## WMoSi2Ge2 (Amm2): solving for the biaxial strain in the (001) plane that yields a given volume per atom

At what biaxial strain in the (001) plane does WMoSi2Ge2 (Amm2) reach a volume per atom of 15.24 Å³, to within 0.04 Å³? To find out, we run PBE calculations in the unnamed plane-wave code at several settings. The settings available for a run are 0, +1, +2 and +3 %, and nothing in between.

The first run, at 0 %, gives 14.50 Å³. The result so far is too low. Since stretching a crystal usually gives it more volume, the next run moves to +1 %, which gives 14.73 Å³. Going by a straight line through the two latest results, the target should be at roughly +3.2 %. So we take +3 %, the nearest available, and obtain 15.21 Å³. Since the value is within the tolerance, the workflow stops at this point.

The runs described above are collected below in the order they were made.

```
strain (%)  volume per atom (Å³)
0                          14.50
1                          14.73
3                          15.21
```